The question is which biaxial strain in the (001) plane gives AlInAs2 (P-4m2) a density of 4.64 g/cm³, to within 0.01 g/cm³. I answered it with PBE calculations in VASP 6.6.1. Runs are only available at -1, 0, +1 and +2 %.

A first run at 0 % gives 4.60 g/cm³. Stretching a crystal usually lowers its density. With the current value too low, that points to -1 %, and the run there gives 4.64 g/cm³. Close enough to 4.64 g/cm³, so that ends the search after two runs.